# Which of the crystals that contain zinc has the wanted effective electron mass?

Using LDA calculations in CP2K 2026.2, one crystal at a time, we look among 10 crystals that contain zinc for an effective electron mass of 0.27 mₑ, within 0.01 mₑ.

For each candidate, the band gap has been calculated before, and we gather these values in the table below.

```
candidate           band gap (eV)
CaZnO2 (P-4m2)                1.1
Zn5HgTe6 (Cm)                 1.0
ZnAlInO4 (Imma)               2.2
ZnPbSe2 (P3m1)                0.3
MgZn3Te2Se2 (P3m1)            0.3
Zn2Al3GaO8 (Cm)               2.4
Mg3Zn5Te6Se2 (R3m)            0.8
MgZn2Cd3Te6 (P31m)            1.1
ZnSiN2 (P2_1/c)               3.5
ZnCd3Te4 (P3m1)               0.7
```

The search is guided by a trend seen in earlier results for crystals that contain zinc. In these, the ones with a larger band gap mostly have a larger effective electron mass as well.

The search opens with Mg3Zn5Te6Se2, whose effective electron mass is 0.16 mₑ. We are below the target and therefore move to a larger band gap. For CaZnO2, at 1.1 eV, we find 0.27 mₑ. We have therefore found the crystal we were looking for, after two runs in total.